**Control of the biaxial strain in the (100) plane to set the mean nearest-neighbour distance of ScNbGe2 (Pmn2_1)**

Calculations with MACE-MPA-0 (MACE 0.3.16) are used to find the biaxial strain in the (100) plane that brings the mean nearest-neighbour distance of ScNbGe2 (Pmn2_1) to 2.647 Å, within 0.001 Å. Calculations are available only at the following settings: -0.75, 0, +0.75 and +1.5 %.

Starting at 0 %, the calculation returns 2.642 Å. It is known that stretching a crystal usually moves its atoms apart. As the value so far is too low, the search moves to +1.5 %, which gives 2.653 Å. Taking the last two results as linear gives about +0.68 % for the target. The nearest available setting is +0.75 %, with 2.647 Å. This lies within the tolerance, and the search ends.

For reference, the full set of runs is tabulated below in order of execution.

```
strain (%)  mean nearest-neighbour distance (Å)
0                                         2.642
1.5                                       2.653
0.75                                      2.647
```